The question addressed here is which of 12 crystals of four elements has a density of 3.371 g/cm³, within 0.100 g/cm³. The density is calculated for one candidate at a time with PBE+D3(BJ) in CP2K 2026.2. The mean atomic mass of each candidate is already known and is listed in the following table.

| candidate | mean atomic mass (u) |
|---|---|
| Al5SbAs2P2 (R3m) | 47 |
| Al3Ga2BiAs4 (R3m) | 73 |
| Al4Ga4P7N (Cm) | 39 |
| Ga5Sb3AsP (R3m) | 82 |
| AlGaIn2Sb4 (P3m1) | 102 |
| LaCuSO (P4/nmm) | 63 |
| CdAg2GeSe4 (I-4) | 90 |
| CsSnIBr2 (Amm2) | 108 |
| GaBiTeSe2 (R3m) | 113 |
| KNa2SbBr6 (P4/m) | 69 |
| SrCa3Zn2P4 (Amm2) | 46 |
| SrGaSnH (P3m1) | 69 |

Prior results for crystals of four elements suggest that the density is mostly higher where the mean atomic mass is higher, and the search makes use of this relation.

1. For CdAg2GeSe4, the first candidate, the density is found to be 5.649 g/cm³.
2. The value lies above the target. The next candidate is therefore Al5SbAs2P2, with a lower mean atomic mass of 47 u, and its calculation yields 3.389 g/cm³.

Accordingly, this is the crystal sought, and no further candidates need to be examined.